### Matching a required minimum direct gap among crystals of three elements

Among 10 crystals of three elements, one with a minimum direct gap of 8.51 eV to within 0.09 eV is sought. Each candidate in turn is calculated with PBE0 in VASP. The crystal structures had been relaxed beforehand with PBE+D3(BJ).

Below, each candidate is listed with its mean atomic mass, which is already known.

```
candidate	structure	mean atomic mass (u)
TaBiC2	R3m	103
Al2TeSe	R3m	65
Ga3InTe4	P3m1	104
NiPS3	C2/m	37
Mg2AsBr	R3m	51
GaInTe2	P-6m2	110
AlHO2	Pnma	15
TiPbBr6	R3	92
LiGaBr4	Cmmm	66
Zn3In2Te6	P3m1	108
```

Previous results for crystals of three elements show mean atomic mass and minimum direct gap mostly moving in opposite directions, those with a higher mean atomic mass having a smaller minimum direct gap. This guides the selection.

The search starts with Ga3InTe4, which gives 1.56 eV.

The result is too low. The next candidate therefore has a lower mean atomic mass: NiPS3, at 37 u, which gives 3.70 eV.

Since the value is too low, AlHO2 is chosen next for its lower mean atomic mass of 15 u. It yields 8.46 eV.

This crystal meets the target, and the search ends after three runs.